## SrO2 (Cmcm): adjusting biaxial strain in the (001) plane to reach a given mean nearest-neighbour distance

Target: a mean nearest-neighbour distance of 1.8649 Å for SrO2 (Cmcm), to within 0.0020 Å, by varying the biaxial strain in the (001) plane. Calculations were done with OFR2 in VASP. We can carry out calculations at -1, 0, +1 and +2 %, and at no other settings.

We started at 0 %, which gives 1.8435 Å. The value so far is too low. Since stretching a crystal usually moves its atoms apart, the next run uses +2 %, which gives 1.8653 Å. This is close enough to 1.8649 Å, and the search ends after two runs. For exactly 1.8649 Å, interpolation between the runs suggests about +1.96 %.